**Looking among crystals of space group Fd-3m for a given maximum zone-centre phonon frequency without LO shift**

Aim: find which of 10 crystals of space group Fd-3m reaches a maximum zone-centre phonon frequency without LO shift of 290.27 cm⁻¹, give or take 20.00 cm⁻¹. Method SevenNet-0, program SevenNet 0.13.0, one crystal at a time. From earlier calculations I already have the volume per atom of each candidate:

```
candidate,volume per atom (Å³)
Lu2Zr2O7,13.00
Lu2Hf2O7,12.74
Ge3As4,23.01
Pb2As2O7,13.05
SnS2,24.47
Si3Sb4,26.44
LiTe2O6,15.72
Hf2Sb2O7,13.60
CsMo2Se6,31.37
Zn3O4,11.19
```

Among crystals of space group Fd-3m, a larger volume per atom has mostly gone with a lower maximum zone-centre phonon frequency without LO shift in earlier results, so I let the volume per atom guide my choice.

I begin with Zn3O4 and get 560.46 cm⁻¹. Since the value is too high, I pick LiTe2O6, whose volume per atom is larger at 15.72 Å³. Result: 557.91 cm⁻¹. Too high, so next a crystal with a larger volume per atom: SnS2, at 24.47 Å³. It gives 289.42 cm⁻¹. This crystal meets the target of 290.27 cm⁻¹, and the search is over.